The task was to find, by calculation with PBE in ABINIT 10.8.3, the biaxial strain in the (0001) plane at which AlGa5P6 (P3m1) has an in-plane stress of −2.0 GPa within 0.2 GPa. Keep in mind that we can run it at -1, -0.5, +0.5 and +1 %, and at no other setting.

The first run was at +0.5 %, with a result of 0.9 GPa. Up to now the value is too high. It is known that more stretching needs more tensile stress. Following that, the search moves on to −1 %, where the result is −2.0 GPa. That meets the target within the tolerance, so there was no need to go further. In all, the search used two runs.